# Which strain along [0001] under uniaxial stress gives the wanted density for CuS (P6_3/mmc)

The density of CuS (P6_3/mmc) should come to 4.521 g/cm³, within 0.006 g/cm³. The question is which strain along [0001] under uniaxial stress achieves this. Runs with MACE-MPA-0 in MACE are used to find out. Settings are fixed in advance. They are 0, +1.2, +2.4 and +3.6 %, and runs are possible at these only.

At 0 %, the first calculation gives 4.632 g/cm³. So far the result is too high. Since stretching a crystal usually lowers its density, the search moves to +1.2 %. That run gives 4.595 g/cm³.

A linear estimate from the last two runs points to about +3.6 %. The closest setting that can be used is +3.6 %. The result there is 4.520 g/cm³. This is within the tolerance. The search ends.